**Which of the crystals that contain zirconium has the wanted density?**

We want to find, among 12 crystals that contain zirconium, a crystal with a density of 5.195 g/cm³, allowing 0.200 g/cm³ either way. The density is calculated one candidate after another with PET-OMat-S in UPET 0.3.1.

For each candidate we already know the mean atomic mass, as shown in the following table.

| candidate | mean atomic mass (u) |
|---|---|
| ZrTiRuN3 (P3m1) | 47.03 |
| ZrHfSn2O8 (Pmmm) | 52.93 |
| ZrTaCo4Si4 (Cmmm) | 62.02 |
| ZrHfCN (Pm) | 73.93 |
| ZrV3O8 (C2/m) | 31.00 |
| ZrHf4N5 (I4/mmm) | 87.52 |
| ZrTiS4 (P-4m2) | 44.56 |
| Zr2CN (Pmmn) | 52.12 |
| Zr2NbVO8 (Cmm2) | 37.86 |
| ZrHf2TiO8 (C222) | 52.01 |
| ZrTi2NbSi4 (Pm) | 49.03 |
| Zr3CN (R3m) | 59.94 |

For crystals that contain zirconium, earlier results indicate that mean atomic mass and density mostly rise together: those with a higher mean atomic mass tend to have a higher density. We let this steer the search.

The search opens with ZrTaCo4Si4, whose density is 7.833 g/cm³.

We are above the target and therefore move to a lower mean atomic mass. For ZrTiRuN3, at 47.03 u, we find 7.438 g/cm³.

This is too high, so we turn to a crystal with a lower mean atomic mass: ZrV3O8, whose mean atomic mass is 31.00 u. It gives 4.689 g/cm³.

Joining the last two results by a straight line, we expect the target near a mean atomic mass of 33.95 u. The closest remaining candidate is Zr2NbVO8, at 37.86 u, which yields 5.076 g/cm³.

This crystal is therefore the one we were looking for.